Here 11 crystals of space group P31m that contain sulfur are screened for a band gap of 0.90 eV, with a tolerance of 0.07 eV, by calculating one candidate after the other with r2SCAN in VASP 6.6.1. From earlier calculations, the volume per atom of each candidate is already known:

\begin{tabular}{lr}
\hline
candidate & volume per atom (Å³) \\
\hline
Cd3Te2S & 31.7 \\
Hg6TeS5 & 27.6 \\
Cd12Te2SeS9 & 27.2 \\
Zn3SiGe2C3S3 & 14.7 \\
ZnBe5Cd3Hg3S12 & 20.1 \\
MgZn3Cd2S6 & 21.9 \\
Cd6TeS5 & 26.9 \\
Zn6Cd6TeSe2S9 & 23.7 \\
Al2GaAg3S6 & 18.5 \\
Mg5Cd6HgTe6S6 & 29.3 \\
Zn6TeS5 & 20.9 \\
\hline
\end{tabular}

Earlier results for crystals of space group P31m that contain sulfur show that those with a larger volume per atom mostly have a smaller band gap, which helps guide the choice of the next candidate.

First up is Cd3Te2S, with a result of 0.81 eV. As the result lies below the target, the search continues with Mg5Cd6HgTe6S6, where the volume per atom is smaller at 29.3 Å³, and obtains 0.88 eV. That matches the target of 0.90 eV, and the search ends after two runs.